The biaxial strain in the (001) plane is sought at which the mean nearest-neighbour distance of CsF (rock salt) comes to 2.9954 Å, within 0.0020 Å. The mean nearest-neighbour distance is calculated with r2SCAN in VASP. Runs can be made only at 0, +0.75, +1.5 and +2.25 %.

The first run is at 0 % and gives 3.0071 Å.
Since the first run already sat at an end of the range and came out too high, every remaining candidate lies on one side of it. Next: +1.5 %. Result: 2.9854 Å.
By a straight line through the last two points, the target lies at about +0.81 %. Next run at +0.75 %, the nearest possible setting, gives 2.9960 Å.
This is close enough to the target, and the search ends here after three runs.

Table of runs, in the order performed:

\begin{tabular}{lr}
\hline
strain (\%) & mean nearest-neighbour distance (Å) \\
\hline
0 & 3.0071 \\
1.5 & 2.9854 \\
0.75 & 2.9960 \\
\hline
\end{tabular}